### Finding the biaxial strain in the (001) plane that gives HfGeO4 (Cmmm) its target minimum direct gap

We want the biaxial strain in the (001) plane at which the minimum direct gap of HfGeO4 (Cmmm) comes to 2.12 eV, give or take 0.01 eV. Calculations with MS2 in GPAW should tell us. The geometries were taken as relaxed with LDA, a different method from the one used for these results. Keep in mind that the calculations can only be done at -3, -1.5, 0, +1.5 and +3 %.

Starting point: 0 %, which gives 2.05 eV. That is too low, and one run does not show which way to move, so the second run goes at -3 %. It gives 2.17 eV. From the last two runs, a linear estimate lands at about -1.8 %. The closest setting we can use is -1.5 %. Result: 2.11 eV. Good enough: it is inside the tolerance band around 2.12 eV, so no further runs are needed.